# Finding the biaxial strain in the (100) plane that gives WGe2 (I4/mmm) a wanted Fermi velocity

For WGe2 (I4/mmm), the Fermi velocity is to be brought to 4.689 ×10⁵ m/s, within 0.005 ×10⁵ m/s, by choosing the biaxial strain in the (100) plane. Calculations with PBE in CP2K at different settings settle the question. Calculations are available only at -0.5, 0, +0.5 and +1 %, so the answer has to be chosen from among these settings.

We begin at 0 % and obtain 4.601 ×10⁵ m/s. The value is below the target, but one run alone does not show the direction, so we try +0.5 % next and obtain 4.635 ×10⁵ m/s. Taking the last two runs as points on a straight line puts the target at roughly +1.29 %. Running at +1 %, as near to that as the settings allow, gives 4.688 ×10⁵ m/s. The result agrees with 4.689 ×10⁵ m/s to within the tolerance, and no further runs are needed.